Matching a required volume per atom of K2AgF4 (I4/mmm) through the biaxial strain in the (110) plane

For K2AgF4 (I4/mmm), the biaxial strain in the (110) plane was varied to bring the volume per atom to 17.59 Å³, within 0.02 Å³. Each run was an r2SCAN calculation in VASP. We were able to run the calculations at -1.5, -0.75, 0, +0.75 and +1.5 % and at no other settings.

The search began at 0 %, with a result of 17.42 Å³. At this point the value was too low. From physics, stretching a crystal usually gives it more volume. Following this, +0.75 % was run next and gave 17.50 Å³.

A linear estimate from the last two runs put the target at about +1.59 %. The closest setting available was +1.5 %, and the run there gave 17.59 Å³. This met the target of 17.59 Å³ within the tolerance, so the search was complete.